Which of 10 crystals of two elements has an effective electron mass of 0.4 mₑ, to within 0.1 mₑ? Candidates are calculated one after another with GLLB-SC in GPAW 26.7.0. The crystal structures had been relaxed with r2SCAN+rVV10 before these calculations were performed. Previous calculations give the following values of the minimum direct gap for the candidates.

| candidate | structure | minimum direct gap (eV) |
|---|---|---|
| PbS | P6_3mc | 1.072 |
| Se2C | Pa-3 | 3.721 |
| BN | P6_3/mmc | 6.395 |
| BN | P-6m2 | 7.562 |
| PbTe | Cmcm | 1.677 |
| GaN | P6_3/mmc | 3.106 |
| PbO | Pbcm | 4.086 |
| MoO3 | Pnma | 4.318 |
| AlN | P6_3/mmc | 4.648 |
| B2O3 | R-3c | 9.064 |

For crystals of two elements, previous results show a tendency for the effective electron mass to be larger where the minimum direct gap is larger. This is used to guide the search.

1. The initial calculation, for BN (P6_3/mmc), returns 0.7 mₑ.
2. With the value too high, AlN is chosen next for its smaller minimum direct gap of 4.648 eV. The calculation returns 0.3 mₑ.

This is close enough to the target of 0.4 mₑ, and the search concludes with this crystal after two runs.